A search of crystals of four elements for a specified effective hole mass

Which of 11 crystals of four elements has an effective hole mass of 2.659 mₑ, within 0.080 mₑ? We calculated the effective hole mass with SCAN in VASP 6.6.1, one candidate at a time. The following table gives the minimum direct gap of the candidates, taken from earlier calculations.

\begin{tabular}{lrr}
\hline
candidate & structure & minimum direct gap (eV) \\
\hline
Mg4TiSiO8 & F-43m & 5.167 \\
Mg4HfSiO8 & F-43m & 5.276 \\
InBAsP & Pmn2\_1 & 0.483 \\
AlAuAsCl & R3m & 1.198 \\
BaSrTi2O6 & Pmm2 & 2.573 \\
Sr2ZrSnO6 & Fm-3m & 4.946 \\
MgAl2SnO6 & R32 & 2.208 \\
AlGa2In2P5 & R3m & 1.254 \\
AlIn2SbP2 & Imm2 & 0.580 \\
AlTlAsP & R3m & 0.386 \\
AlGaInP3 & P3m1 & 1.454 \\
\hline
\end{tabular}

Earlier results for crystals of four elements show that those with a larger minimum direct gap mostly have a larger effective hole mass. This trend was used to guide the choice among the candidates. The calculation for AlAuAsCl, taken first, gives 0.367 mₑ. The value lies below the target. The next candidate, Mg4HfSiO8, has a larger minimum direct gap of 5.276 eV and gives 2.669 mₑ. The result lies within the tolerance, and this crystal is therefore the one sought.